## TiPtTe4 (P2/m): the pressure for a given lattice parameter b

The question is which pressure brings the lattice parameter b of TiPtTe4 (P2/m) to 3.88 Å within 0.01 Å. It is answered by runs with PBE+D3(BJ) in VASP 6.6.1. The available settings are limited to 0, 2, 4 and 6 GPa.

A first calculation at 0 GPa yields 3.92 Å. So far the value is too high. It is known that pressure usually shortens the lattice parameters. This points to 2 GPa as the next setting. The result is 3.88 Å. This meets the target of 3.88 Å. The search took two runs.